### Dependence of the uniaxial stress of In2Te3 (R-3m) on strain along [0001] under uniaxial stress

Target: uniaxial stress of In2Te3 (R-3m) equal to -0.850 GPa ± 0.080 GPa, varying the strain along [0001] under uniaxial stress. Method: rVV10, run in the unnamed code. Only the settings -2.4, -1.2, +1.2 and +2.4 % can be computed.

The first run, at +1.2 %, gives 0.393 GPa. The setting -1.2 % is chosen next, since the value so far is too high and more stretching needs more tensile stress. The calculation at -1.2 % gives -0.408 GPa. A straight line through the last two runs reaches the target at about -2.5 %. The nearest available setting is -2.4 %, which gives -0.826 GPa. The tolerance is met, and no further runs are needed. The search took three runs.